Aim: find the biaxial strain in the (11-20) plane at which Se (P3_221) has a density of 5.241 g/cm³, within 0.010 g/cm³. Method: PBE+D3(BJ), run in VASP. No setting other than 0, +1.2, +2.4 and +3.6 % can be run.

At 0 %, the first calculation gives 5.368 g/cm³. +2.4 % is tried next because the value so far is too high and stretching a crystal usually lowers its density. The result is 5.235 g/cm³.

The result is within the tolerance. The search is complete after two runs. Interpolated between runs, the value would be exactly 5.241 g/cm³ at about +2.29 %.